For Li2TaNbO6 (R3), the question is which biaxial strain in the (0001) plane brings the volume per atom to 11.018 Å³ within 0.030 Å³. Calculations with PBE in VASP 6.6.1 were used to find out. In practice, runs were possible at the following settings and no others: -2, -1, 0, +1 and +2 %.

The first run, at 0 %, gives 10.849 Å³. It is known that stretching a crystal usually gives it more volume. As the result up to this point was too low, this pointed towards +1 %, which gave 11.006 Å³. The result is within the tolerance of the target, so the search finished after two runs.